The question is at which biaxial strain in its plane the band gap of ZrNCl (single layer) reaches 1.90 eV, within 0.02 eV. Calculations with LDA (VWN) in FLEUR MaX-R8.1 answer it. All structures had first been relaxed with PBEsol. Runs are available only at -2.4, -1.2, 0, +1.2 and +2.4 %.

Starting at 0 %, the value is 1.77 eV. The value is too low. The direction is not yet known. A second run at -2.4 % gives 2.01 eV. A straight line through the last two runs reaches the target at about -1.3 %. The nearest setting available is -1.2 %. It gives 1.89 eV. This meets the target of 1.90 eV within the tolerance. The search is complete.

The table below lists all runs in the order in which they were made.

| strain (%) | band gap (eV) |
|---|---|
| 0 | 1.77 |
| -2.4 | 2.01 |
| -1.2 | 1.89 |